To find the biaxial strain in the (0001) plane that gives Hf5Ga3 (P6_3/mcm) a strain normal to the plane of 0.69 % (within 0.10 %), I ran VASP 6.6.1 with r2SCAN at several settings. Keep in mind that the settings are limited to -2.4, -1.2, +1.2 and +2.4 %.

At +1.2 %, the result was -0.70 %. We are too low at this point. It is known that a crystal that is stretched in a plane usually gets thinner across it. That points to -1.2 %, which gives 0.73 %. This lies within the tolerance of the target. The search took two runs. Between the runs, an interpolation puts exactly 0.69 % near -1.13 %.